**Control of mean nearest-neighbour distance in MgCdO2 (P4/mmm) by thickness of a film with (110) faces**

The objective is a mean nearest-neighbour distance of 2.210 Å for MgCdO2 (P4/mmm), to within 0.002 Å, by adjusting the thickness of a film with (110) faces. Each run is a PBE calculation in VASP. Calculations are available only at the following settings: 4.6, 6.9, 9.2 and 11.5 Å.

The search begins at 6.9 Å, which gives 2.188 Å. With the value too low and only one run available, the correct direction is unknown. A run at 4.6 Å gives 2.163 Å. The last step went in the wrong direction, so the next run is made at 11.5 Å, on the other side. It gives 2.210 Å. This meets the tolerance, and the search is complete after three runs.